Target band gap in crystals that contain aluminium

Which of 13 crystals that contain aluminium has a band gap within 0.200 eV of 1.105 eV? Candidates are calculated one by one with PBEsol in Quantum ESPRESSO. The following table gives the known mean atomic mass of each candidate.

\begin{tabular}{lrr}
\hline
candidate & structure & mean atomic mass (u) \\
\hline
Al7InSb4As2P2 & Cm & 62.7 \\
Ga3AlN4 & P-43m & 36.5 \\
YAl3N4 & Cmmm & 28.2 \\
La2ScAlSe6 & Fm-3m & 82.4 \\
Sc2AlB5N8 & Cm & 17.7 \\
AlGa3P4 & P3m1 & 45.0 \\
Al7GaN8 & P3m1 & 23.2 \\
LiZnAlF6 & P312 & 23.7 \\
AlGaIn4As3P3 & Cm & 72.8 \\
MgZnAl4O8 & F-43m & 23.3 \\
RbAlO2 & Fd-3m & 36.1 \\
Al2GaSbN4 & P-42m & 37.7 \\
Al2Co3Mo & P4/mmm & 54.5 \\
\hline
\end{tabular}

The candidates are crystals that contain aluminium. For such crystals that contain aluminium, earlier results link a higher mean atomic mass with a smaller band gap in most cases. The choice relies on this link. For the first candidate, Sc2AlB5N8, the band gap comes out as 1.939 eV. The result is too high, so the next candidate has a higher mean atomic mass: YAl3N4, at 28.2 u. It gives 1.639 eV. On a linear estimate, the target corresponds to a mean atomic mass of about 46.9 u. Among the candidates not yet tried, AlGa3P4 is closest with 45.0 u. Its result is 1.326 eV. Joining the two most recent results by a straight line indicates a mean atomic mass of about 56.9 u. Among those left, Al2Co3Mo (54.5 u) lies nearest and gives 0.000 eV. The search ends without a match. Judging from the results so far and the rule guiding the search, the wanted crystal should have a mean atomic mass between 45.0 u and 54.5 u, but none of the remaining candidates falls in that range. The closest result was that of AlGa3P4, at 1.326 eV.